Finding the strain along [010] under uniaxial stress that gives ZrO2 (Pca2_1) a target uniaxial stress

Using PBE in Quantum ESPRESSO 7.5, we seek the strain along [010] under uniaxial stress for which the uniaxial stress of ZrO2 (Pca2_1) comes to 4.677 GPa, allowing a tolerance of 0.900 GPa. Runs were possible at -3, -1.5, +1.5 and +3 % and at no other settings, which limits the question to these points.

The search opens with a run at -1.5 %, which gives -4.301 GPa.

The value so far was too low. Because more stretching needs more tensile stress, the next run used +3 %, which gave 9.102 GPa.

Drawing a straight line through the last two results places the target near +1.5 %. The run at +1.5 %, the nearest possible setting, gives 4.502 GPa.

This lies within the tolerance, so the search ends here.